Which of 12 crystals that contain oxygen has a density of 3.8 g/cm³, within 0.2 g/cm³? We calculated the density with HSE06 in the unnamed plane-wave code, one candidate at a time.

The mean atomic mass of each candidate is already known and is listed below.

```
candidate,structure,mean atomic mass (u)
BaSrCa2Sb2O,Imm2,80.66
MgTiO3,R-3,24.03
La2MnZnO6,R-3,49.41
Sc2O3,C2/m,27.58
Y3Si5N9O,Pbcm,30.51
BaSrPb2O6,Imm2,73.53
Hf4C3O,Cmmm,95.75
CaGeO3,cubic perovskite,32.14
Mg2NbO3,P-3m1,31.59
Cu2PbO2,I4_1/amd,73.26
MgPd4O8,R-3m,44.46
NbBiO4,Cmc2_1,60.98
```

Among crystals that contain oxygen, a higher mean atomic mass has mostly been found together with a higher density in earlier results, and the selection of candidates was guided accordingly.

For BaSrCa2Sb2O, the first candidate, the calculation yields 4.5 g/cm³.

The value lies above the target. The next candidate, BaSrPb2O6, has a lower mean atomic mass of 73.53 u and gives 8.1 g/cm³.

The outcome for BaSrPb2O6 does not follow the rule of thumb, suggesting that the mean atomic mass accounts for only part of the variation. Since the result is too high, CaGeO3, whose mean atomic mass is lower at 32.14 u, was calculated next, giving 5.1 g/cm³.

With the value above the target, the search moved to MgTiO3, a crystal with a lower mean atomic mass (24.03 u), which gives 3.9 g/cm³.

This agrees with the target of 3.8 g/cm³ within the tolerance, so this crystal is the one sought, identified after four runs.